A maximum zone-centre phonon frequency without LO shift of 923.8 cm⁻¹ is wanted, within 20.0 cm⁻¹. The candidates are 11 crystals that contain gallium. Each is calculated in turn, with r2SCAN in the unnamed code. For each candidate, mean nearest-neighbour distance has already been calculated. The results are given in the table.

```
candidate   structure  mean nearest-neighbour distance (Å)
GaIn2As3        I-4m2                                 2.56
CaGaAsO        P6_3mc                                 2.13
LiGaS2          I-42d                                 2.32
NbGaO4           C2/m                                 1.88
MgGaInO4         Imma                                 2.02
Ga4Ni          I4/mmm                                 2.42
Sc3GaN4        P4/mmm                                 2.17
AlGa2Ag3O6       C2/m                                 1.98
Ga2PN          P4/mmm                                 2.36
Sc2GaIn2N5       C2/m                                 2.21
Al3GaAsP3        Pmm2                                 2.38
```

For crystals that contain gallium, earlier results indicate that a larger mean nearest-neighbour distance mostly goes with a lower maximum zone-centre phonon frequency without LO shift. The candidates are chosen with this in mind.

A first calculation is made for MgGaInO4. It gives 647.2 cm⁻¹. This is too low. So a crystal with a smaller mean nearest-neighbour distance is taken next: NbGaO4, with 1.88 Å. It gives 919.2 cm⁻¹. This is the crystal that was looked for, and the search ends.